## Looking for the right density of states near the Fermi level among crystals that contain calcium

We have 16 crystals that contain calcium and want the one with a density of states near the Fermi level of 1.00 states/eV per atom, allowing 0.02 states/eV per atom. The density of states near the Fermi level is calculated with PBEsol in Quantum ESPRESSO for one candidate at a time. Earlier calculations give the mean nearest-neighbour distance of each candidate, listed in the table below.

```
candidate,mean nearest-neighbour distance (Å)
CaTaO3 (cubic perovskite),2.16
Sr2CaN2 (I4/mmm),2.44
Ca3Hg2 (P4/mbm),3.20
CaReBiSb (I4/mmm),2.93
Ca2ScRuO6 (Fm-3m),2.09
CaNi2As2 (I4/mmm),2.50
CaPd2As2 (I4/mmm),2.64
CaLi2 (cubic Laves),3.24
CaScAgN2 (R3m),2.20
CaTl (CsCl type),3.30
Ca3GaN3 (P4/mmm),2.10
SrCaCu2O4 (P4/mmm),2.08
Ca3Y3Sn2 (Pmmm),3.38
Ca2TiFeO6 (P4/mmm),2.02
SrCaRu2O6 (Imm2),2.05
CaNi2Ge2 (I4/mmm),2.49
```

To choose the next candidate, we use a trend seen in earlier results for crystals that contain calcium: those with a larger mean nearest-neighbour distance mostly have a higher density of states near the Fermi level.

First we calculate CaPd2As2 and obtain 0.37 states/eV per atom.

Too low. Next is Ca3Y3Sn2, whose mean nearest-neighbour distance is larger, at 3.38 Å. Its result is 1.01 states/eV per atom.

This lies within the tolerance of the target, so we have found our crystal.